The goal is a crystal with a bulk modulus of 76 GPa, within 5 GPa. The candidates are 12 crystals that contain calcium. We compute them one after another with SevenNet-0 in SevenNet.

Previous calculations provide the mean nearest-neighbour distance for all candidates. The table below collects them.

```
candidate	structure	mean nearest-neighbour distance (Å)
CaCuAuSn2	P-1	2.76
Ba3SrCa2O6	P-62m	2.58
Ca3MgTe8	R-3	2.89
SrCaGe2O6	P4/mmm	2.06
CaTiO3	cubic perovskite	2.11
CaYbMg4Bi4	C2/m	3.02
Ba2SrCaCu4Bi4	C2/m	2.97
Cs2CaV4O12	P4/mmm	1.92
CaMnIrP2	I-4m2	2.49
Sr2Ca2Sb2O	Imm2	2.78
CaHgC2O6	R-3	1.52
CaTiBePb2	P4/nmm	2.76
```

The choice of candidates follows a trend in earlier results for crystals that contain calcium. There, a larger mean nearest-neighbour distance mostly comes with a lower bulk modulus. Our first candidate, CaCuAuSn2, yields 56 GPa. The value lies below the target, so we move to a smaller mean nearest-neighbour distance. Ba3SrCa2O6 has 2.58 Å and gives 74 GPa. The target, 76 GPa, is thus met by this crystal. In total the search took two runs.